**Searching films with (10-10) faces for a target ionisation energy**

Can one of 15 films with (10-10) faces reach an ionisation energy of 5.4 eV? A match within 0.1 eV counts. We test candidates one after another with LDA, run in GPAW. Earlier calculations supply one number per candidate: its band gap. The table gives these numbers.

```
candidate        crystal structure                     film  band gap (eV)
Cd3TeSe2(10-10)                  –  11 Å, Te at the surface          0.663
K2BrCl(10-10)                 R-3m                    6.4 Å          3.587
MgS(10-10)                wurtzite                   10.5 Å          3.158
SiGe3(10-10)                P6_3mc         13.6 Å, H-capped          0.571
Cs2ZrF6(10-10)               P-3m1                   21.4 Å          6.893
Al5InSb6(10-10)               P31m                   19.6 Å          0.812
Cs2ICl(10-10)                 R-3m                   10.1 Å          3.090
CdSe(10-10)               wurtzite                   11.1 Å          1.044
GaAs(10-10)               wurtzite                    6.9 Å          1.054
Cd3Te2S(10-10)                   –   12 Å, S at the surface          0.912
CdTe(10-10)               wurtzite                    7.9 Å          1.311
GeS2(10-10)                 P3_221                   11.5 Å          1.788
Al4As3N(10-10)                   –   14 Å, N at the surface          0.959
GeSn(10-10)               wurtzite          7.4 Å, H-capped          0.758
AlAs(10-10)               wurtzite                    6.9 Å          1.525
```

Earlier results for films with (10-10) faces show a pattern. Those with a larger band gap mostly have a higher ionisation energy. This guides the choice of the next candidate.

Al5InSb6(10-10) comes first. It gives 5.0 eV.

That falls short. Next is AlAs(10-10), whose band gap is larger at 1.525 eV. The calculation yields 5.6 eV.

Draw a straight line through the last two points. It reaches the target at a band gap of roughly 1.287 eV. CdTe(10-10), at 1.311 eV, is the closest match left. It gives 5.4 eV.

This crystal is the one that was sought, and the search stops.